We search 9 crystals that contain gallium for a minimum direct gap of 1.581 eV. The tolerance is 0.040 eV. Candidates are calculated one at a time with WC in PySCF. Structure relaxation was done separately, with PBEsol.

The table gives the known mean atomic mass of each candidate:

```
candidate,mean atomic mass (u)
YAl2GaN4 (P-42m),33.58
GaP (zinc blende),50.35
AlGa7As8 (P-4m2),69.65
GaAlP2 (P-4m2),39.66
GaN (wurtzite),41.87
GaAlAs2 (P3m1),61.64
LuGaO3 (P3m1),58.54
GaAl3As4 (Pm),56.29
GaInS2 (Pmn2_1),62.17
```

Among crystals that contain gallium, a higher mean atomic mass mostly goes with a smaller minimum direct gap. Earlier results show this. It guides which candidate to try next. We start with GaN. The result is 1.802 eV. The result is too high. GaP has a higher mean atomic mass, namely 50.35 u. It comes out at 1.721 eV. Linear estimate from the last two results: mean atomic mass about 65.01 u. Closest remaining candidate GaInS2 (62.17 u) gives 1.602 eV. That crystal meets the target of 1.581 eV. The search ends after three runs.